For TaB2 (P6/mmm), which share of Ta replaced by Mo brings the transverse speed of sound to 4.71 km/s, give or take 0.03 km/s? We find out by running PBEsol in Quantum ESPRESSO 7.5. In this set of calculations, runs are possible at 0, 33.3, 66.7 and 100 % and nowhere in between.

A first run at 0 % comes out at 4.14 km/s.

We started at the edge of the range and landed too low. From here the search can only go one way, so we try 66.7 %. This gives 4.42 km/s.

The direction was right, but we are not there yet. At 100 %, further on, we get 4.69 km/s.

That meets the target, so we stop after three runs.

All runs so far, listed in the order they were done:

```
share replaced (%)  transverse speed of sound (km/s)
0                                               4.14
66.7                                            4.42
100                                             4.69
```